**Setting the strain normal to the plane of TiTa (Cmmm) by variation of biaxial strain in the (010) plane**

For TiTa (Cmmm), the biaxial strain in the (010) plane was sought at which the strain normal to the plane equalled 0.8 % to within 0.1 %. The strain normal to the plane was calculated with EAM using LAMMPS. Runs were possible only at the following settings: -1, -0.5, +0.5 and +1 %.

A first calculation was carried out at +1 % and gave −0.8 %.

The current value was too low, and because a crystal that is stretched in a plane usually gets thinner across it, the search turned to the side this implied. At +0.5 % the result was −0.4 %.

The last two results, joined by a straight line, pointed to roughly −1.00 %. Since −1 % was the nearest available setting, the run was made there, giving 0.8 %.

This value satisfied the tolerance set for the target, and the search finished after three runs in total.